Finding the pressure that gives InAg2Au (Heusler) the wanted density

At what pressure does the density of InAg2Au (Heusler) come to 11.9 g/cm³, within 0.1 g/cm³? This is settled by calculations with MACE using MACE-MPA-0. Because runs can be performed only at 0, 3, 6 and 12 GPa, the discussion that follows is confined to these settings.

A calculation at 0 GPa provides the starting value of 11.5 g/cm³. The result so far was too low, and since pressure raises the density, the next run used 3 GPa, which gave 11.9 g/cm³. Since this meets the target of 11.9 g/cm³ within the tolerance, the search ended here, having required two runs in all.